Ionisation energy across sheets that contain tin: looking for a match to the target

Using PBE in PySCF, the ionisation energy was calculated for one candidate at a time, to find which of 11 sheets that contain tin reaches 6.4 eV, within 0.1 eV.

The table lists the band gap of the candidates, as obtained in earlier calculations.

<table>
<tr><th>candidate</th><th>band gap (eV)</th></tr>
<tr><td>ZrHfSn4S12</td><td>0.96</td></tr>
<tr><td>SnPbCl4</td><td>2.44</td></tr>
<tr><td>Sn2SeS</td><td>1.05</td></tr>
<tr><td>CdSn2PbCl8</td><td>2.73</td></tr>
<tr><td>SnPS3</td><td>1.53</td></tr>
<tr><td>GeSnBrN</td><td>0.88</td></tr>
<tr><td>ZrSn2S6</td><td>0.91</td></tr>
<tr><td>Sn2BrN</td><td>0.71</td></tr>
<tr><td>Ge3SnBr2N2</td><td>0.84</td></tr>
<tr><td>GeSn3Br2N2</td><td>0.79</td></tr>
<tr><td>CdSnCl4</td><td>3.03</td></tr>
</table>

Earlier results for sheets that contain tin show that those with a larger band gap mostly have a higher ionisation energy. This guides the choice of the next candidate.

Starting with GeSn3Br2N2, the calculated ionisation energy is 5.6 eV. That is too low, so a crystal with a larger band gap comes next: SnPS3, with a band gap of 1.53 eV. It gives 6.0 eV. A straight line through the last two results puts the target at a band gap of about 2.27 eV. Of the crystals left, SnPbCl4 comes nearest (2.44 eV), and it gives 6.9 eV. The search aimed at 6.4 eV and ends here without a hit. The results so far, together with the rule used to choose candidates, put the band gap of the wanted crystal between 1.53 eV and 2.44 eV. No untried candidate lies in that window. Of the crystals computed, SnPS3 came closest, with 6.0 eV.